Among 12 crystals that contain aluminium, we look for a formation energy of -0.72 eV/atom within 0.10 eV/atom, computing each candidate with PBEsol in Quantum ESPRESSO. We take the volume per atom of each candidate from earlier calculations and collect it in the table below.

| candidate | structure | volume per atom (Å³) |
|---|---|---|
| LiAlPCl | P6_3mc | 22.5 |
| Sc3AlO6 | Cm | 12.0 |
| Al2GaB5N8 | Pm | 7.7 |
| ZnAl3GaCdO8 | R3m | 10.3 |
| Al5Ni2Ru3 | P2/m | 12.6 |
| YSc3Al2O9 | P3m1 | 10.6 |
| AlAgPtRu2 | I4mm | 14.3 |
| Y3Sc2AlN6 | Cm | 12.3 |
| AlCuAu2 | I-4m2 | 14.9 |
| Al4SbAs3 | Cm | 24.4 |
| Al2InSb2As | I-4m2 | 28.5 |
| RbAlF4 | P4/mbm | 13.8 |

Earlier results indicate that, among crystals that contain aluminium, the formation energy is mostly higher when the volume per atom is larger. We let this guide the search. Candidate one is Y3Sc2AlN6, which yields -1.74 eV/atom. Too low. Next comes AlCuAu2, with a larger volume per atom of 14.9 Å³. We obtain -0.28 eV/atom. From a linear estimate through the last two points, the target lies at a volume per atom of about 14.1 Å³. AlAgPtRu2, at 14.3 Å³, comes closest and returns -0.02 eV/atom. Against the rule of thumb, AlAgPtRu2 takes us further from the target, so the volume per atom alone does not decide. The search goes on. To lower the result, we pick Al5Ni2Ru3, whose volume per atom is smaller at 12.6 Å³. The calculation gives -0.69 eV/atom. The value meets the target of -0.72 eV/atom within the tolerance, so this crystal is the one we want.